We screened 13 crystals that contain oxygen for an effective electron mass of 0.856 mₑ, within 0.030 mₑ, by calculating one candidate at a time with PBEsol in the unnamed plane-wave code. The following table lists the candidates together with their band gap, taken from earlier calculations.

| candidate | structure | band gap (eV) |
|---|---|---|
| ZrHfGe2O8 | I-4 | 4.03 |
| YGa2InO6 | P-3m1 | 1.91 |
| MnAl2O4 | spinel | 2.30 |
| ZnMoO4 | I4_1/a | 1.60 |
| Sc2AlGaSiO8 | Cm | 3.58 |
| ZrHf3O8 | P-43m | 4.26 |
| ZnSiO3 | Ibam | 3.46 |
| K2GaBO4 | F-43m | 3.38 |
| HfO2 | P4_2/nmc | 4.57 |
| Mg2Cd2SiSnO8 | Imm2 | 1.32 |
| Ca2MgTeO6 | Fm-3m | 2.90 |
| BaScIO2 | Cmcm | 2.95 |
| Si4GeSnO12 | C222 | 3.62 |

Earlier results for crystals that contain oxygen showed that those with a larger band gap mostly had a larger effective electron mass. This trend guided the choice of candidates.

The calculation for K2GaBO4, the first candidate, yielded 0.427 mₑ. To raise the result, we selected HfO2, whose band gap of 4.57 eV was larger, and obtained 0.855 mₑ. The search among crystals ended here, as this candidate matched the target within the tolerance.